Among 10 crystals of two elements, the workflow seeks one with a minimum direct gap within 0.100 eV of 0.553 eV, calculating the minimum direct gap with LDA (VWN) in FLEUR MaX-R8.1 for one candidate at a time. Geometries were relaxed with PBE in a preceding step. The mean atomic mass of each candidate is already known:

| candidate | structure | mean atomic mass (u) |
|---|---|---|
| GaP | wurtzite | 50.3 |
| ZnS | wurtzite | 48.7 |
| BaS | rock salt | 84.7 |
| GaF3 | R-3c | 31.7 |
| GeC | zinc blende | 42.3 |
| WO3 | R-3c | 58.0 |
| AlF3 | R-3c | 21.0 |
| InF3 | ReO3 type | 43.0 |
| BeSe | zinc blende | 44.0 |
| InF3 | R-3c | 43.0 |

Within crystals of two elements, candidates with a higher mean atomic mass have mostly shown a smaller minimum direct gap in earlier results, which directs the selection.

First, ZnS is calculated. Its minimum direct gap is 1.816 eV. Next, with a higher mean atomic mass: GaP (50.3 u), giving 1.115 eV. Since the value is too high, the next candidate is WO3, whose mean atomic mass is higher (58.0 u). Result: 0.563 eV. The crystal therefore meets the target 0.553 eV, which completes the search.